Our aim is a band gap of 1.123 eV for Bi5SbS9 (single layer), within 0.010 eV, by choosing the biaxial strain in its plane. We find the right setting through HSE03 calculations done with VASP. All structures had first been relaxed with PBE, and the calculations were then done on those structures. We are restricted here to a fixed set of settings, namely 0, +1, +2 and +3 %.

Our starting point is 0 %. There the result is 1.291 eV. Too high at the first, end-of-range setting. That leaves settings on one side only. The next, +1 %, gives 1.201 eV.

A straight line through the last two runs reaches the target at about +1.9 %. The nearest setting available is +2 %, which gives 1.123 eV. With this, the target of 1.123 eV is met within the tolerance, and we stop.

The table below lists all the runs described above, in the order in which they were carried out.

```
strain (%)  band gap (eV)
0                   1.291
1                   1.201
2                   1.123
```